It is to be determined at which biaxial strain in the (11-20) plane the maximum zone-centre phonon frequency without LO shift of SiGe (R-3m) reaches 483.32 cm⁻¹, within 0.80 cm⁻¹. This is answered by calculations with PBEsol in VASP. The available settings are limited to -1.5, -1, -0.5 and 0 %, and no runs are possible at other values.

The search is started at -1 %, where 478.34 cm⁻¹ is found. The result is too low, and one run does not show which way the setting should be changed. A second run is therefore made at 0 %, giving 467.09 cm⁻¹. A linear estimate places the target at about -1.44 %. Since -1.5 % is the nearest setting available, the next run is made there, with a result of 483.82 cm⁻¹. With this result inside the tolerance, the search is complete after three runs.